The task: among 10 crystals that contain aluminium, find a crystal with a formation energy of -0.151 eV/atom, within 0.020 eV/atom. VASP with PBEsol calculates one candidate after another.

The known mean atomic mass of all candidates appears in the following table.

```
candidate      structure  mean atomic mass (u)
Al4Ga4SbN7            Pm                 37.91
Nb3Al2W3             R32                110.53
Sr4Al3GaSi4H4       P3m1                 38.60
Al2In2PN3             Cm                 44.57
Al2Sb2AsP3          P3m1                 58.17
Al2Ga3Sb4P          Imm2                 78.11
TiAl             WC type                 37.42
CrAlFe2          Heusler                 47.67
Ti2Al3C4        P6_3/mmc                 24.97
Al4Te           P4_2/nmc                 47.11
```

Earlier results for crystals that contain aluminium guide the search. In these crystals, the formation energy is mostly higher when the mean atomic mass is higher.

1. The first candidate, Nb3Al2W3, gives -0.124 eV/atom.
2. The result lies above the target. We therefore turn to Al2Ga3Sb4P, whose mean atomic mass of 78.11 u is lower, and obtain -0.147 eV/atom.

This crystal is therefore the one the search looks for.